We need the share of La replaced by Sc that brings the Debye temperature of LaP (rock salt) to 512.4 K, within 10.0 K. Runs are made with PET-OMAD-S in UPET 0.3.1. The run grid is fixed at 0, 25, 50, 75 and 100 %. Points between these settings cannot be run.

The first run is at 50 %. It gives 321.7 K.

Too low. The direction is not yet known. A probe at 25 % gives 256.3 K.

The last step went the wrong way. Next is 75 %, on the other side. It gives 385.9 K.

The step was too small. Going further, to 100 %, gives 517.2 K.

The result is close enough to 512.4 K. The search ends here, after four runs.